At which biaxial strain in the (0001) plane does the strain normal to the plane of Cs6Cl4O (R-3c) equal 1.092 %, within 0.100 %? Calculations with PBE in Quantum ESPRESSO 7.5 settle it. Settings are fixed in advance. They are -2, -1, +1 and +2 %, and runs are possible at these only.

The search starts at +2 %. The result is −1.042 %. The value so far is too low. It is known that a crystal that is stretched in a plane usually gets thinner across it. The next setting is therefore +1 %. It gives −0.539 %.

A straight line through the last two runs reaches the target at about −2.2 %. The nearest available setting is −2 %. It gives 1.139 %. That is close enough to 1.092 %. No further runs are needed.